# Control of band gap in BaO (rock salt) by share of Ba replaced by Sr

At which share of Ba replaced by Sr does the band gap of BaO (rock salt) reach 2.11 eV, within 0.04 eV? This is answered by calculations with PBE in GPAW. The setting can take only the values 0, 25, 50, 75 and 100 %, and each run uses one of these.

We begin at 25 %, which yields 2.20 eV. The target is lower than this. A second run, at 0 %, is needed to see in which direction to proceed, and it gives 2.09 eV. This meets the target of 2.11 eV within the tolerance. The search is complete. By interpolation, 2.11 eV itself corresponds to about 4.5 %.